### Which volume per atom gives TiGe (zinc blende) the wanted pressure

Search over the volume per atom for TiGe (zinc blende), target pressure 0.5 GPa, tolerance 0.6 GPa. Method PBE, program VASP. The calculations can be done at 21.292, 23.308, 24.222 and 24.856 Å³ and at no other settings.

The first calculation, at 23.308 Å³, yields 4.8 GPa. Value too high at this point. Because a smaller volume means a higher pressure, the correction points toward 24.856 Å³. Run at 24.856 Å³: 0.2 GPa. The target was 0.5 GPa, and this result is within tolerance. Done. Interpolation between runs puts exactly 0.5 GPa at about 24.755 Å³.